Which biaxial strain in the (001) plane gives La2Lu2N3F3 (Pm) a strain normal to the plane of -1.097 %, within 0.200 %, is determined here by calculations with PBEsol in VASP. Runs could be performed at -2, -1, +1 and +2 % and at no other settings.

At +2 %, the first run yields -1.936 %.
Here the value was too low, and a crystal that is stretched in a plane usually gets thinner across it. The next setting chosen on that basis was +1 %, giving -0.980 %.
Since this is within the tolerance of the target value, the search was complete after two runs.
For exactly -1.097 %, interpolation between the runs suggests about +1.12 %.